## Search among crystals of space group Immm for a target formation energy

A search was made among 10 crystals of space group Immm for a formation energy of -1.9512 eV/atom, within 0.1000 eV/atom, with each candidate calculated in turn using SevenNet-0 in SevenNet. The candidates are listed below together with their mean atomic mass, which was known in advance.

| candidate | mean atomic mass (u) |
|---|---|
| Ag2PdO2 | 71 |
| Rb2VAsP | 66 |
| Fe2NiCu2 | 59 |
| Zr4TiN5 | 48 |
| Hf2TiNb2N5 | 66 |
| ZrTi3O8 | 30 |
| Hf2GeO6 | 58 |
| MnFeNi5Pt | 75 |
| YSc2N3 | 37 |
| HfTi2N3 | 53 |

Earlier results for crystals of space group Immm showed that those with a higher mean atomic mass mostly had a higher formation energy, and this guided the choice of candidates. The first calculation, for MnFeNi5Pt, yielded -0.0722 eV/atom. Being too high, the result led to the choice of Zr4TiN5, a crystal with a lower mean atomic mass of 48 u, which yielded -1.6986 eV/atom. The value lay above the target, so the search moved to a lower mean atomic mass. For YSc2N3, with 37 u, the calculation gave -1.8500 eV/atom. A linear estimate based on the last two results gave a mean atomic mass of about 30 u. The candidate ZrTi3O8, with 30 u, was closest and resulted in -3.1064 eV/atom. The search, which comprised four runs in total, did not produce the wanted crystal. Its guiding rule and the results obtained up to that point required a mean atomic mass from 30 u to 37 u, and no remaining candidate met this condition. The nearest result, -1.8500 eV/atom, belonged to YSc2N3.